# Which of the crystals of space group Imm2 that contain nitrogen has the wanted maximum atomic spin moment

Among 10 crystals of space group Imm2 that contain nitrogen, we look for one whose maximum atomic spin moment is 2.2 μB, to within 0.1 μB. Each candidate is calculated separately with PBEsol, using Quantum ESPRESSO.

The following table gives the volume per atom for each candidate, as obtained in earlier calculations.

```
candidate  volume per atom (Å³)
ZrNbVN3                    10.3
Nb2CrCN2                   10.0
V4Mn4N                     11.0
HfVN2                      10.2
ZrHfVN3                    10.9
V4Co4N                     10.7
NbCrWN3                     9.7
TaNbCrN3                    9.9
ZrVN2                      10.3
HfTiCrN3                    9.8
```

The choice is guided by what earlier results show for crystals of space group Imm2 that contain nitrogen. Within this group, a larger volume per atom mostly comes with a smaller maximum atomic spin moment.

We begin with V4Mn4N, which gives 0.8 μB. We are below the target, and a crystal with a smaller volume per atom comes next: HfVN2, at 10.2 Å³. Its result is 0.4 μB. Against our rule of thumb, HfVN2 takes us away from the target. Other factors besides the volume per atom must matter, and we proceed with the search. We are below the target, and a crystal with a smaller volume per atom comes next: NbCrWN3, at 9.7 Å³. Its result is 2.2 μB. The value for NbCrWN3, 2.2 μB, lies within the tolerance, and we stop after three runs.